**Al2InN3 (Cmc2_1): biaxial strain in the (001) plane required for a given mean nearest-neighbour distance**

We look for the biaxial strain in the (001) plane at which Al2InN3 (Cmc2_1) has a mean nearest-neighbour distance of 1.9696 Å, within 0.0020 Å. The runs use MACE-MPA-0 in MACE. Admissible settings: -1.5, 0, +1.5 and +3 %. No intermediate values can be computed.

Starting at 0 % gives 1.9490 Å.

The current result is too low. It is known that stretching a crystal usually moves its atoms apart. The search therefore moves to +1.5 %, which yields 1.9635 Å.

The last step went the right way but not far enough, so the next run is at +3 %, further on. It gives 1.9694 Å.

The deviation from the target 1.9696 Å is within the tolerance. The search ends here.